Calculations with rev-vdW-DF2 in VASP are used to determine the biaxial strain in the (0001) plane at which BN (P6_3/mmc) attains a density of 2.43 g/cm³, to within 0.01 g/cm³. Runs are possible at no settings other than -2.4, -1.2, 0, +1.2 and +2.4 %, so the question can be answered only to within the spacing of this set.

We begin at 0 %, where the calculation gives 2.31 g/cm³. It is known that stretching a crystal usually lowers its density. With the current value too low, this fixes the side on which the search must continue, and the run with -2.4 % returned 2.43 g/cm³. The value is within the tolerance, so the search stops at this point.